Among 10 crystals that contain silicon, I looked for one with a band gap of 1.6 eV within 0.3 eV, calculating the band gap with G0W0@PBEsol in VASP 6.6.1 for one candidate at a time. I took the crystal structures from earlier relaxations performed with PBEsol. The following table lists the mean atomic mass, already known for every candidate.

| candidate | structure | mean atomic mass (u) |
|---|---|---|
| SiO2 | P4_12_12 | 20 |
| Cs2SiF6 | Fm-3m | 45 |
| ZrSi3O8 | P2/m | 25 |
| SiGeN2O | Cm | 29 |
| HfPtSi | half-Heusler | 134 |
| SiO2 | I-42d | 20 |
| Si2Ge | C2/m | 43 |
| Si3GeO8 | Cmmm | 24 |
| SiGe | R-3m | 50 |
| HfSiC2 | P6_3mc | 58 |

Within crystals that contain silicon, earlier calculations show that the band gap mostly moves against the mean atomic mass, such that a higher mean atomic mass means a smaller band gap. The search followed this trend.

The search opened with Cs2SiF6, which yielded 11.1 eV. With the result too high, I selected HfPtSi, which has a higher mean atomic mass of 134 u. It yielded 1.7 eV. The crystal thus meets the criterion, and the search was complete after two runs.